Screening single layers that contain chlorine by ionisation energy

Using WC in GPAW, we search 9 single layers that contain chlorine for one with an ionisation energy of 5.560 eV, allowing a deviation of 0.040 eV. Candidates are calculated one at a time. Note the two steps: the structures were relaxed with PBEsol, and the properties were calculated afterwards with a different method. We start from the band gap of each candidate, which earlier calculations have already provided:

| candidate | band gap (eV) |
|---|---|
| InClO | 2.749 |
| CdBiS2Cl | 1.196 |
| CdBiClO2 | 3.219 |
| CdBiSe2Cl | 0.724 |
| MnCdCl4 | 2.074 |
| ZrHfP2ICl | 1.079 |
| ZrHfP2Cl2 | 1.156 |
| CrClO | 0.710 |
| MnCdBr2Cl2 | 1.982 |

We can narrow the search with a trend seen in earlier results for single layers that contain chlorine: those with a larger band gap mostly also have a higher ionisation energy. First, we calculate InClO. The result is 7.673 eV. The value lies above the target. We therefore choose a crystal with a smaller band gap, namely CrClO (0.710 eV), which gives 5.555 eV. That is close enough to 5.560 eV, and the search among the crystals is complete.